Using VASP with r2SCAN, runs for AlCo2Si2 (P-3m1) at different values of share of Si replaced by Ge are made until the density of states near the Fermi level comes within 0.005 states/eV per atom of 0.368 states/eV per atom. We can run at 0, 25, 50, 75 and 100 %, with nothing in between.

The search starts at 25 %, which gives 0.331 states/eV per atom.

Below target so far. To find out which way to go, the next run is at 50 % and gives 0.345 states/eV per atom.

From the last two runs, a linear estimate gives roughly 91 %. The closest setting that can be run is 100 %, and it yields 0.420 states/eV per atom.

A straight line through the last two runs reaches the target near 65 %. The nearest available setting is 75 %, which gives 0.371 states/eV per atom.

This meets the tolerance. Search finished.